We are looking for a crystal among 11 crystals of space group R3 that contain oxygen whose band gap is 1.675 eV, to within 0.100 eV. Each candidate is calculated with PBE+D3 in CP2K, one after the other.

For each candidate, the formation energy is known from previous calculations, as listed below.

| candidate | formation energy (eV/atom) |
|---|---|
| LuGaIn2O6 | -2.1081 |
| Ba3Mg2ZnB3O9F3 | -2.8347 |
| Ba3Mg2CdB3O9F3 | -2.7966 |
| MgZnSn2O6 | -1.7281 |
| Lu3GaO6 | -3.1057 |
| AlGa3O6 | -2.1627 |
| GaIn3O6 | -1.6099 |
| ZnCuSn2O6 | -1.2287 |
| AlIn3O6 | -1.9107 |
| AlGa2InO6 | -2.0556 |
| Ba3CaMg2B3O9F3 | -2.9879 |

Earlier results for crystals of space group R3 that contain oxygen show that those with a higher formation energy mostly have a smaller band gap. We use this to guide the choice of candidates. We started with Lu3GaO6, which gives 3.718 eV. The result is above the target, which points to a crystal with a higher formation energy. Next is LuGaIn2O6 (-2.1081 eV/atom), giving 1.876 eV. A linear estimate from the two most recent results gives a formation energy of about -1.9992 eV/atom. The nearest remaining crystal is AlGa2InO6, with -2.0556 eV/atom, and it gives 2.388 eV. This is a step away from the target. AlGa2InO6 does not follow the rule of thumb, so the formation energy cannot be the whole story. Since the value is too high, we picked MgZnSn2O6, which has a higher formation energy of -1.7281 eV/atom. The result is 1.664 eV. This crystal meets the target within the tolerance, so no further candidates were needed after four runs.